Goal: find the biaxial strain in the (0001) plane that gives ZrHfTiN3 (P3m1) a volume per atom of 11.24 Å³, to within 0.01 Å³. Method: PET-OMat-S in UPET. The available settings are -0.5, 0, +0.5 and +1 %. No other values can be run.

The search begins at 0 %, where the value is 11.18 Å³.

The current result is too low. We know that stretching a crystal usually gives it more volume. So we move to +0.5 %. The result there is 11.24 Å³.

The tolerance is met, and no further run is needed.